# Screening crystals that contain tin for a wanted mean nearest-neighbour distance

This search goes through 12 crystals that contain tin to find one with a mean nearest-neighbour distance of 2.641 Å, within 0.040 Å. The mean nearest-neighbour distance is calculated for one candidate at a time, using PBEsol in VASP 6.6.1.

We already have the mean atomic mass for each candidate, so we list it here:

| candidate | structure | mean atomic mass (u) |
|---|---|---|
| Ta6SnPb | Pm-3 | 176 |
| Si3Sn2C | P3m1 | 56 |
| BaSrTiSnO6 | P4mm | 49 |
| CdAg2Sn | Pm | 112 |
| WSn3O8 | Pmmm | 56 |
| Sn2SbI | P-6m2 | 122 |
| SiGe3Sn4 | Cm | 90 |
| ZnCuAgSnTe4 | Ama2 | 108 |
| Si3Sn2Pb3 | R3m | 118 |
| PdSnTe2 | P2_1/m | 120 |
| SiGe2Sn | P-4m2 | 73 |
| Zn2Sn3O8 | P6_3mc | 47 |

For crystals that contain tin, earlier results suggest that the mean atomic mass and the mean nearest-neighbour distance tend to rise together: a higher mean atomic mass mostly means a larger mean nearest-neighbour distance. That guides which candidate to try. Starting with SiGe3Sn4, we get 2.552 Å. The result is below the target, so we move to a higher mean atomic mass and try ZnCuAgSnTe4, at 108 u. It gives 2.598 Å. From the last two results, a straight line suggests a mean atomic mass of about 125 u. Among the remaining crystals, Sn2SbI with 122 u is closest. It gives 3.139 Å. A straight line through the last two results puts the target at a mean atomic mass of about 109 u. Of the candidates left, CdAg2Sn comes nearest (112 u), and it gives 2.922 Å. The search ends here. From the numbers so far and the rule guiding the search, the crystal we want needs a mean atomic mass somewhere between 108 u and 112 u. None of the candidates still untested falls in that range, so we are stopping. The best we saw was ZnCuAgSnTe4, with 2.598 Å.